Data for TaNbO5 (I4mm): lattice parameter c against pressure

For TaNbO5 (I4mm), the pressure is to be found at which the lattice parameter c equals 9.52 Å to within 0.02 Å. The question is answered by calculations with PBEsol, using Quantum ESPRESSO. No settings other than 0, 2, 4, 6 and 8 GPa were considered in the calculations.

A first run is made at 6 GPa. It gives 9.32 Å. The next run used 4 GPa, which gave 9.42 Å. This setting was chosen on the side indicated by physics, since pressure usually shortens the lattice parameters and the preceding value was too low. The target is estimated at about 2.0 GPa by a straight line through the two latest runs. The nearest setting that can be used is 2 GPa, and it gives 9.51 Å. The target 9.52 Å is thereby reached within the tolerance, and no further runs were made.

A complete record of the runs, arranged in the order in which they were made, is given in the table below.

| pressure (GPa) | c (Å) |
|---|---|
| 6 | 9.32 |
| 4 | 9.42 |
| 2 | 9.51 |